For GaIn3Se3S (single layer), at which biaxial strain in its plane does the band gap come to 2.62 eV within 0.03 eV? This is settled by HSE06@PBE calculations in GPAW. The crystal structures had been relaxed beforehand with PBEsol. Only -1.5, -0.75, 0, +0.75 and +1.5 % are on offer as run settings.

The first run, at 0 %, gives 2.47 eV. As the value is too low and a single run gives no direction, the next run is at +0.75 %. It comes out at 2.33 eV. The last two runs, joined by a straight line, point to roughly −0.80 %. Running at −0.75 %, the nearest available, gives 2.60 eV. That is near enough to 2.62 eV. Search finished after three runs.